The biaxial strain in the (001) plane at which Cr3GaB4 (Pmmm) has a mean nearest-neighbour distance of 1.964 Å (tolerance 0.001 Å) is determined from a series of PBE+rVV10L calculations with VASP. Calculations are available only at 0, +1.2, +2.4 and +3.6 %.

The first run, at 0 %, gives 1.959 Å. The result is too low. The next setting, +1.2 %, was taken on the side indicated by the fact that stretching a crystal usually moves its atoms apart. It gave 1.963 Å. This satisfies the tolerance for the target value 1.964 Å, and the search ends after two runs.